Among 14 crystals of space group R3m that contain sulfur, one with a minimum direct gap of 0.7 eV within 0.1 eV is the goal. We compute the minimum direct gap candidate by candidate with PBEsol in the unnamed code.

Earlier calculations give the formation energy of each candidate, as the table below lists.

| candidate | formation energy (eV/atom) |
|---|---|
| MgZn4S5 | -0.94 |
| Zn5Cd2Te6S | -0.40 |
| Mg4CdS5 | -1.26 |
| MgZn3SeS3 | -0.92 |
| Mg2Zn3SeS4 | -1.02 |
| Zn3Be2SeS4 | -0.84 |
| ZnAlAsS | -0.63 |
| Zn3BeSeS3 | -0.83 |
| Mg2Zn3S5 | -1.05 |
| Zn2Cd2SeS3 | -0.68 |
| ZnS | -0.83 |
| Zn3Hg2SeS4 | -0.52 |
| ZnPbSeS | -0.46 |
| Zn5Cd2S7 | -0.75 |

For crystals of space group R3m that contain sulfur, earlier results link a higher formation energy to a smaller minimum direct gap in most cases, and the search relies on this link.

1. First in line is Zn5Cd2S7, with a calculated minimum direct gap of 1.4 eV.
2. Too high, so we pick a crystal with a higher formation energy. The choice is Zn3Hg2SeS4, at -0.52 eV/atom, which gives 0.3 eV.
3. A linear estimate calls for a formation energy of about -0.60 eV/atom. The nearest candidate still untried is ZnAlAsS, at -0.63 eV/atom, and its result is 1.2 eV.

No untried candidate has a formation energy between -0.63 eV/atom and -0.52 eV/atom, the range in which the results so far and the guiding rule place the wanted crystal. The search therefore ends here, after three runs. It comes closest to the target of 0.7 eV with Zn3Hg2SeS4, at 0.3 eV.